For Ti2BrN2Cl (Pmm2), the biaxial strain in the (001) plane is sought at which the strain normal to the plane equals -0.7 % to within 0.1 %. The strain normal to the plane is calculated with LDA using CP2K. The accessible settings are limited to -1.5, -0.75, +0.75 and +1.5 %, and the answer is therefore confined to these values.

The initial run at -1.5 % returned 1.3 %.

The present result is too high, and because a crystal that is stretched in a plane usually gets thinner across it, the appropriate side of the range is clear. The next run, at +0.75 %, returned -0.7 %.

The target is thus met within the tolerance, and the search concludes.